### Finding the biaxial strain in the (0001) plane that gives MgZn6O7 (R3m) a target volume per atom

The question is which biaxial strain in the (0001) plane brings the volume per atom of MgZn6O7 (R3m) to 11.84 Å³ within 0.02 Å³. I calculate this with PBEsol in VASP 6.6.1. Runs were possible only at 0, +1, +2 and +3 %, so the answer is limited to these settings.

The first run, at +2 %, gives 12.12 Å³. The last result was too high. Since stretching a crystal usually gives it more volume, the target lies toward +1 %, and that run gave 11.98 Å³. A linear estimate gives about 0.0 %. The nearest setting to that is 0 %, where the result is 11.85 Å³. This falls within the tolerance, so I ended the search.